In this exercise, the elastic constant C11 of 10 crystals with the Heusler structure is calculated one candidate at a time, using MACE-MPA-0 in MACE, until one comes within 10.00 GPa of 242.09 GPa.

The table below lists the mean nearest-neighbour distance of every candidate, taken from earlier calculations.

| candidate | mean nearest-neighbour distance (Å) |
|---|---|
| RuWGe2 | 2.67 |
| HfPt2Sn | 2.88 |
| AlCo2W | 2.53 |
| TbZn2Ga | 2.88 |
| AgAuPb2 | 3.17 |
| TaAl2Ni | 2.64 |
| AlNi2Mo | 2.56 |
| Al2CuIr | 2.59 |
| AlRu2W | 2.64 |
| LiGa2Ag | 2.80 |

Previous work on crystals with the Heusler structure shows that a larger mean nearest-neighbour distance mostly comes with a lower elastic constant C11, which gives us a sensible order in which to try the candidates.

First, HfPt2Sn is calculated, giving an elastic constant C11 of 169.49 GPa. Too low. A smaller mean nearest-neighbour distance should help, so LiGa2Ag is next, with a mean nearest-neighbour distance of 2.80 Å. It gives 53.73 GPa. The rule of thumb fails here: LiGa2Ag lies further from the target than before. The mean nearest-neighbour distance is not all that counts, and the search continues. To bring the value up, we pick a crystal with a smaller mean nearest-neighbour distance: AlCo2W, at 2.53 Å. This gives 242.51 GPa. This crystal meets the requirement, so no further candidates need to be checked.